Which pressure brings the mean nearest-neighbour distance of Na2MgC2O6 (R-3) to a set value

The question is which pressure gives Na2MgC2O6 (R-3) a mean nearest-neighbour distance of 1.544 Å, to within 0.001 Å, and it is answered by PBE calculations in the unnamed code. Calculations are available only at 0, 2.5, 5 and 7.5 GPa, so the answer has to be chosen from among these settings.

We begin at 7.5 GPa and obtain 1.537 Å.

We know that pressure usually brings the atoms closer together. With the value so far too low, this tells us to continue with 5 GPa, and that run yields 1.544 Å. With this result inside the tolerance, the search is finished.